At which biaxial strain in the (010) plane does TiO2 (Pbcn) have a minimum direct gap of 3.261 eV, to within 0.007 eV? Calculations with mBJ in VASP 6.6.1 are used to answer this. All structures come from an earlier relaxation with PBE. For now, the runs are limited to the settings -3, -1.5, 0 and +1.5 %.

The search begins at -3 %, which gives 3.415 eV. Starting from an end setting gave a result that is too high. The search therefore proceeds in the one direction left open, to -1.5 %, where the result is 3.411 eV. Going further in the same direction, the run at +1.5 % gives 3.266 eV. This lies within the tolerance, so the search ends here.